## Finding a crystal with a set electron affinity among films with (11-20) faces

We search 13 films with (11-20) faces for an electron affinity of 4.012 eV within 0.060 eV, calculating each candidate separately with PBEsol in VASP 6.6.1. From earlier calculations, the band gap of every candidate is known:

```
candidate	crystal structure	film	band gap (eV)
Zn4CdTe2Se3(11-20)	R3m	8.3 Å	1.65
GaIn2AsP2(11-20)	P3m1	8.2 Å	1.15
AlGa2N3(11-20)	P3m1	7.9 Å	1.74
Al4PN3(11-20)	P3m1	4.9 Å	1.40
AlGa4AsP4(11-20)	R3m	7.8 Å	1.09
Cd2SnPb2S5(11-20)	R3m	4.0 Å	1.91
MgZn2S3(11-20)	R3m	5.8 Å	2.88
MgCdSe2(11-20)	R3m	8.5 Å	1.96
SnC(11-20)	wurtzite	8.9 Å, H-capped	2.18
GaAgO2(11-20)	R-3m	9.0 Å	0.73
Cd4SbPCl2(11-20)	–	9 Å, Sb at the surface	0.74
Sc2SeC(11-20)	R3m	5.6 Å	0.72
ZnSiSbAs(11-20)	R3m	4.1 Å	0.91
```

The search draws on a trend from earlier results: films with (11-20) faces with a larger band gap mostly have a smaller electron affinity.

We start with AlGa2N3(11-20), whose electron affinity comes out as 3.928 eV.

The result falls short of the target. We pick Zn4CdTe2Se3(11-20), with a smaller band gap of 1.65 eV, and obtain 3.811 eV.

Against the rule of thumb, Zn4CdTe2Se3(11-20) lands further from the target. The band gap alone does not decide the outcome. Since the value is too low, we move to a smaller band gap and calculate Al4PN3(11-20) (1.40 eV), which yields 3.719 eV.

With Al4PN3(11-20), the value moves away from the target, which shows that the band gap is not the only factor at work. To raise the value, the next candidate is AlGa4AsP4(11-20), with a smaller band gap of 1.09 eV. It gives 4.257 eV.

A straight line through the last two results puts the target at a band gap of about 1.23 eV. Among the remaining candidates, GaIn2AsP2(11-20) comes nearest (1.15 eV), and it gives 3.982 eV.

That matches the target of 4.012 eV within the tolerance, and the search ends after five runs.